Our aim is a refractive index of 2.29 for BeSe (zinc blende), within 0.01, by choosing the share of Se replaced by S. We find the right setting through PBE calculations done with VASP. Keep in mind that runs are possible at 0, 25, 50, 75 and 100 % and at no other settings.

At 25 %, the first calculation yields 2.42.

Since the result is too high and one run does not show which way to move, a second run follows at 50 %. It yields 2.38.

We moved in the right direction but did not go far enough. The next run is at 75 %, further on, and gives 2.34.

The last step went the right way but not far enough, so we go further, to 100 %. This gives 2.29.

With this, the target of 2.29 is met within the tolerance, and we stop.